Finding the biaxial strain in the (001) plane that gives GaIn3N4 (Pm) a chosen volume per atom

For GaIn3N4 (Pm), the question is which biaxial strain in the (001) plane gives a volume per atom of 14.61 Å³ within 0.03 Å³. It is answered with PBEsol+D3(BJ) calculations, run in SIESTA. Runs are possible at -2, -1, 0, +1 and +2 %, and not at any setting in between.

Starting at 0 %, the calculation gives 14.39 Å³. It is known that stretching a crystal usually gives it more volume. As the value obtained so far is too low, the search moves to +2 %, and the result there is 14.70 Å³. A linear estimate from the last two results places the target near +1.4 %, so the next run is at +1 %, the closest setting. It gives 14.55 Å³. Since the results for +1 % and +2 % bracket 14.61 Å³ but neither is within the tolerance, no available setting meets the target. The closest result, 14.55 Å³, comes from +1 %. A linear estimate between the two puts the target at approximately +1.4 %.